Which of 12 crystals of three elements has a band gap of 4.09 eV, within 0.10 eV? We answer this by calculating candidates one by one with PBE+D3(BJ) in SIESTA. All structures were first relaxed with PBEsol and then used as they were. The mean atomic mass of each candidate is already known and is listed below.

```
candidate,mean atomic mass (u)
Zn5Se2S3 (R3m),58.10
MgZn3S4 (Pmn2_1),43.59
Al2SbAs (R3m),62.66
Si5GeN8 (Pm),23.22
GaAlN2 (P4/mmm),31.18
AlBAs2 (R3m),46.91
Al4SnO8 (C2/m),27.28
Cd3SeS2 (P3m1),80.05
Mg3B2O6 (Pnnm),17.32
Al2CdS4 (spinel),42.09
Na4SnO4 (P-1),30.52
MgCdSe2 (P3m1),73.66
```

Since earlier results for crystals of three elements show that a higher mean atomic mass mostly goes with a smaller band gap, this trend serves as a guide in the search.

Starting with Na4SnO4, we obtain 2.25 eV. This is too low, so we turn to a crystal with a lower mean atomic mass: Mg3B2O6, with 17.32 u. It gives 5.42 eV. From a linear estimate based on the last two candidates, a mean atomic mass of about 22.86 u should meet the target. The nearest remaining crystal is Si5GeN8, with 23.22 u, and its result is 4.04 eV. This crystal is the one we were looking for, found after three runs.